I want to find which of 8 sheets that contain nitrogen has an ionisation energy of 6.47 eV, within 0.03 eV. I calculate the ionisation energy for one candidate at a time with HSEsol in VASP. I used structures relaxed beforehand with PBE. I collected the band gap of the candidates from earlier calculations:

\begin{tabular}{lr}
\hline
candidate & band gap (eV) \\
\hline
GeSnBrN & 1.33 \\
Al3BN4 & 4.09 \\
Ge2BrN & 1.50 \\
Sn2BrN & 1.06 \\
AlB3N4 & 5.19 \\
BN & 5.77 \\
AlN & 4.04 \\
AlBN2 & 4.61 \\
\hline
\end{tabular}

Earlier results for sheets that contain nitrogen show that those with a larger band gap mostly have a higher ionisation energy. I use this to choose the next candidate.

Candidate 1 is AlBN2. Result: 6.30 eV.

That is too low, so next is a crystal with a larger band gap: BN, at 5.77 eV. It gives 6.69 eV.

Linear estimate: band gap about 5.12 eV. Nearest remaining: AlB3N4, 5.19 eV. Result: 6.46 eV.

This is within tolerance, so the search ends here after three runs.